The share of B replaced by Al required for BN (P-6m2) to have a density of 2.32 g/cm³, within a tolerance of 0.02 g/cm³, is found through a series of rVV10 calculations in the unnamed code. Calculations are available only at the settings 0, 16.7, 50, 83.3 and 100 %.

The first run, at 83.3 %, gives 2.52 g/cm³.

The result lies above the target. Since one run alone does not indicate the direction, a second run follows at 100 %, giving 2.64 g/cm³.

The last two runs, joined by a straight line, point to roughly 55 %. At 50 %, the closest setting that can be used, the result is 2.46 g/cm³.

A straight line through the last two runs reaches the target at about 11 %. The nearest available setting is 16.7 %, which gives 2.32 g/cm³.

This value lies within the tolerance of the target, so the search stops here.

In the order in which they were performed, the runs are as follows.

| share replaced (%) | density (g/cm³) |
|---|---|
| 83.3 | 2.52 |
| 100 | 2.64 |
| 50 | 2.46 |
| 16.7 | 2.32 |